At which biaxial strain in the (001) plane does the strain normal to the plane of Ca3Hf3Cd2C2 (P-4m2) come to −2.422 %, within 0.300 %? This is answered with calculations using CHGNet 0.3.0 in the chgnet package. The choice is limited to -3, -1.5, +1.5 and +3 %, because runs were possible only at these settings.

A first run at −1.5 % results in 1.309 %. Up to this point the value was too high. It is known that a crystal that is stretched in a plane usually gets thinner across it, so the search moved to +1.5 % and obtained −1.332 %. A linear estimate from the last two runs puts the target at about +2.7 %, so the next run is at +3 %, the nearest setting available. It gives −2.592 %. The difference from the target is within the tolerance, and the search was complete after three runs.